Question: which biaxial strain in the (001) plane gives NbAg (P4/nmm) a density of 9.35 g/cm³, within 0.01 g/cm³? It is answered by runs with r2SCAN in VASP. The setting must be one of -1, -0.5, 0, +0.5 and +1 %, as no other runs are possible.

The first run, at +0.5 %, gives 9.26 g/cm³. Here the value is too low. It is known that stretching a crystal usually lowers its density, so -0.5 % is chosen next. The run gives 9.35 g/cm³. This is within the tolerance, so the search ends here.